Calculations with PBE in VASP search 14 films with (0001) faces for a work function of 3.38 eV, within 0.05 eV, one candidate at a time.

Earlier calculations give the mean nearest-neighbour distance of each candidate, as the table below lists.

```
candidate      crystal structure                     film  mean nearest-neighbour distance (Å)
Lu(0001)                     hcp                   21.9 Å                               3.3888
In(0001)                P6_3/mmc                   19.4 Å                               3.3421
NaMo3S3(0001)             P6_3/m                   11.1 Å                               2.5451
FeCo2(0001)            CdI2 type                   12.3 Å                               2.4899
Al3In2(0001)                   –  12 Å, In at the surface                               2.8403
Zn(0001)                     hcp                   12.3 Å                               2.6634
Ag(0001)                     hcp                   12.0 Å                               2.9206
TiPd3(0001)             P6_3/mmc                    6.8 Å                               2.6737
Cu5Ag2(0001)                   –  15 Å, Ag at the surface                               2.5635
Te(0001)                  P3_221                   21.9 Å                               2.8682
Co5Ni2(0001)                   –  14 Å, Ni at the surface                               2.4617
Cr2CN(0001)                P-3m1                    8.1 Å                               1.9037
LiZn3(0001)             P6_3/mmc                    6.6 Å                               2.7439
Hf(0001)                     hcp                   17.7 Å                               3.0474
```

Among films with (0001) faces, a larger mean nearest-neighbour distance mostly goes with a smaller work function, as earlier results show. The search uses this to pick candidates.

A calculation for In(0001), the first candidate, yields 3.83 eV. The value lies above the target, and Lu(0001), with a larger mean nearest-neighbour distance of 3.3888 Å, comes next. The calculation yields 3.36 eV. The search therefore ends with this crystal, after two runs.